We sought the share of O replaced by S at which the density of ZnO (wurtzite) reaches 4.0 g/cm³, within 0.1 g/cm³, using MACE-MPA-0 calculations in MACE. Runs can be carried out only at 0, 25, 50, 75 and 100 %, with no intermediate settings.

Starting at 50 %, we obtain 4.7 g/cm³.

This is too high, and since a single run does not show which direction to take, a second run was made at 0 %, giving 5.4 g/cm³.

A straight line through the last two runs reaches the target at about 100 %. The nearest available setting is 100 %, which gives 4.0 g/cm³.

With this result inside the tolerance, the search stops, having taken three runs in total.